## Searching among crystals of space group R3 for a target elastic constant C11

Which of 14 crystals of space group R3 has an elastic constant C11 of 284.48 GPa, to within 4.00 GPa? To answer this, the elastic constant C11 is calculated with rigid-ion Morse in LAMMPS for one candidate at a time.

For each candidate, the mean nearest-neighbour distance has been determined in earlier calculations. These values are collected below.

| candidate | mean nearest-neighbour distance (Å) |
|---|---|
| Ti2CoNiO6 | 1.93 |
| Ti2MnZnO6 | 1.94 |
| Mg2Zn2Ge3SnO12 | 1.91 |
| BaTiFe2O6 | 1.99 |
| MgZnGe2O6 | 1.88 |
| ZrMn2SnO6 | 2.07 |
| CrCuSn2O6 | 1.99 |
| Zr2FeCuO6 | 2.01 |
| Mg4Ti2SiGeO12 | 1.88 |
| ScAl3O6 | 1.85 |
| Ti2ZnNiO6 | 1.92 |
| Mg2ZrSiO6 | 1.91 |
| Zr2CoNiO6 | 2.07 |
| SrTiFe2O6 | 1.97 |

Earlier results for crystals of space group R3 show that those with a larger mean nearest-neighbour distance mostly have a lower elastic constant C11, and this guides the choice of candidates.

The first calculation, for MgZnGe2O6, gives an elastic constant C11 of 383.36 GPa.

Being too high, this value points to a crystal with a larger mean nearest-neighbour distance. Zr2FeCuO6, with 2.01 Å, is calculated next and gives 291.24 GPa.

This result is too high, so a crystal with a larger mean nearest-neighbour distance is taken next: ZrMn2SnO6, with a mean nearest-neighbour distance of 2.07 Å. It gives 285.76 GPa.

This crystal thus satisfies the criterion, and the search ends here.